# Finding the biaxial strain in the (0001) plane that gives Sc2Ge2Te5 (P-3m1) a set density

The density of Sc2Ge2Te5 (P-3m1) depends on the biaxial strain in the (0001) plane. We look for the setting that gives 5.61 g/cm³, within 0.01 g/cm³. Each run uses rev-vdW-DF2 in VASP 6.6.1. Our data set gives results at -0.75, 0, +0.75 and +1.5 % only.

We begin with −0.75 %. This gives 5.70 g/cm³. Physics points the way here: stretching a crystal usually lowers its density. With the value too high, we pick 0 %. The result is 5.65 g/cm³. A straight line through the last two runs reaches the target at about +0.60 %. The nearest available setting is +0.75 %. It gives 5.59 g/cm³. No setting meets the target of 5.61 g/cm³. The settings 0 % and +0.75 % are neighbours, and the target lies between their results. Neither result falls within the tolerance. The closest is +0.75 %, with 5.59 g/cm³. A straight line between the two results reaches 5.61 g/cm³ at about +0.50 %.